## Locating the number of layers at which SnSe2 (CdI2 type) attains a prescribed minimum direct gap

The question here is at which number of layers the minimum direct gap of SnSe2 (CdI2 type) reaches 0.788 eV, within 0.001 eV, and calculations with LDA in FLEUR are used to answer it. It should be said that the structures were not relaxed in these calculations but had been relaxed beforehand with PBE+D3(BJ). At our disposal are runs at the settings 1, 2, 3 and 5 layers and at no others, and it is within this set that the answer has to be found.

The first run, at 3 layers, gives 0.785 eV. Being too low, this calls for a change of setting, but its direction cannot be told from one run. A second run at 2 layers gives 0.787 eV. The value is within the tolerance, so the search stops at this point.